This entry records a search among 11 crystals that contain niobium for one with an elastic constant C44 of 42 GPa, to within 5 GPa. Candidates are calculated one after another using PET-OMat-S in UPET. The candidates and their formation energy, as obtained in earlier calculations, are as follows.

| candidate | formation energy (eV/atom) |
|---|---|
| Zr2Hf2NbVN6 (P3m1) | -1.5294 |
| NbMoN (P4/nmm) | -0.7122 |
| NbCo6Mo (P4/mmm) | -0.0873 |
| Ta2Nb2CN3 (P4/mmm) | -0.8428 |
| NbGaCo2 (P4/mmm) | -0.2105 |
| Ti2NbCN2 (P3m1) | -1.2978 |
| Nb6ZnNi (Pm-3) | -0.0304 |
| Nb5WMo4 (P4/mmm) | -0.0784 |
| Nb3Co (Pm-3n) | -0.0311 |
| Zr2NbCN2 (I4mm) | -1.2751 |
| HfTiNbN3 (I4mm) | -1.5186 |

Among crystals that contain niobium, a higher formation energy has in earlier results mostly gone with a lower elastic constant C44, and the selection is made accordingly.

1. Starting with Zr2NbCN2, the result was 123 GPa.
2. The result exceeds the target. The next candidate is therefore NbGaCo2, whose formation energy is higher at -0.2105 eV/atom. Its result was 97 GPa.
3. Too high. Following the rule of thumb, Nb6ZnNi was chosen next for its higher formation energy of -0.0304 eV/atom, and it gave 45 GPa.

The result matches the target of 42 GPa, so this is the crystal that was looked for. The search took three runs.